The maximum zone-centre phonon frequency without LO shift of 8 crystals of two elements is calculated one by one with PBE+D3(BJ) in the unnamed code until one comes to 557 cm⁻¹ within 20 cm⁻¹.

The table lists the volume per atom of every candidate, taken from earlier calculations.

| candidate | volume per atom (Å³) |
|---|---|
| AsF5 (I4/m) | 14.3 |
| CdCl2 (CdI2 type) | 25.1 |
| Al4Te3 (R-3m) | 23.5 |
| CdCl2 (R-3m) | 25.2 |
| ZrP5 (Cmcm) | 16.2 |
| SnSe2 (CdI2 type) | 25.6 |
| BaO (P4/nmm) | 20.4 |
| SnF4 (I4/mmm) | 14.0 |

Among crystals of two elements, a larger volume per atom has mostly gone with a lower maximum zone-centre phonon frequency without LO shift in earlier results. The choice of the next candidate relies on this, within crystals of two elements only.

A first calculation for AsF5 yields 728 cm⁻¹. The result exceeds the target. Next is BaO, whose volume per atom is larger at 20.4 Å³, and it gives 298 cm⁻¹. The last two results, joined by a straight line, point to a volume per atom of about 16.7 Å³. Of the remaining crystals, ZrP5 (16.2 Å³) is nearest, with 503 cm⁻¹. Search result: none. The expected volume per atom lies between 14.3 Å³ and 16.2 Å³, according to the search rule and the values computed so far. None of the untried candidates has a volume per atom in this range. The closest value, 503 cm⁻¹, belongs to ZrP5.